The search here runs through 9 sheets that contain tellurium, looking for an electron affinity of 4.172 eV within 0.030 eV. Each candidate is calculated in turn with r2SCAN, using VASP 6.6.1. Before these calculations, the crystal structures had been relaxed with rev-vdW-DF2. For every candidate, the band gap is known from previous calculations:

| candidate | form | band gap (eV) |
|---|---|---|
| WMoTe4 | single layer | 1.2 |
| CrGeTe3 | 2 layers | 0.6 |
| SnSb2Te4 | single layer | 0.8 |
| GeSb2Te4 | 2 layers | 0.4 |
| CrSiTe3 | 2 layers | 0.7 |
| GeBi2Te4 | 2 layers | 0.8 |
| GeSnSb4Te8 | single layer | 0.7 |
| PbSb2Te4 | 2 layers | 0.5 |
| WTe2 | single layer | 1.2 |

Guided by earlier results for sheets that contain tellurium, the search relies on the finding that those with a larger band gap mostly show a smaller electron affinity.

The search starts with WTe2, which gives 3.598 eV. Since the value is below the target, CrSiTe3 follows, its band gap of 0.7 eV being smaller. It returns 4.476 eV. Above the target, then. Next in line is SnSb2Te4, chosen for its larger band gap of 0.8 eV, and it gives 4.159 eV. This is the crystal the search was looking for, found after three runs.